## Adjusting strain along [001] under uniaxial stress to reach a target density in Sr3Ru2O7 (I4/mmm)

A series of PBEsol calculations in VASP was undertaken to establish the strain along [001] under uniaxial stress at which the density of Sr3Ru2O7 (I4/mmm) lies within 0.01 g/cm³ of 6.30 g/cm³. Calculations can be carried out only at the following settings: -3.6, -2.4, -1.2 and 0 %.

The initial run was made at 0 % and produced 6.20 g/cm³. It is established that stretching a crystal usually lowers its density. Given that the value so far is too low, the next setting to examine is −1.2 %, and its result is 6.22 g/cm³. As the last step did not go far enough, though in the right direction, the next setting was −3.6 %. It produced 6.29 g/cm³. The search is therefore complete, having required three runs in total.

The runs described above are listed below in the order in which they were carried out.

| strain (%) | density (g/cm³) |
|---|---|
| 0 | 6.20 |
| −1.2 | 6.22 |
| −3.6 | 6.29 |